At which biaxial strain in the (0001) plane does the volume per atom of BiSe (P-3m1) come to 28.937 Å³, within 0.030 Å³? Calculations with PBE+D3(BJ) in VASP 6.6.1 answer this. Calculations can be carried out for -1, -0.5, 0, +0.5 and +1 % only, and at no other setting.

The search starts at 0 %, which gives 29.113 Å³.

The current value is too high. Since stretching a crystal usually gives it more volume, the next run uses -1 %. It gives 28.865 Å³.

By a linear estimate, the target lies at about -0.71 %. Running at the nearest available setting, -0.5 %, gives 28.990 Å³.

The results for the adjacent settings -1 % and -0.5 % enclose 28.937 Å³, yet each lies outside the tolerance. The closest result belongs to -0.5 % and amounts to 28.990 Å³. Joining the two results by a straight line gives an estimate of about -0.71 % for the target.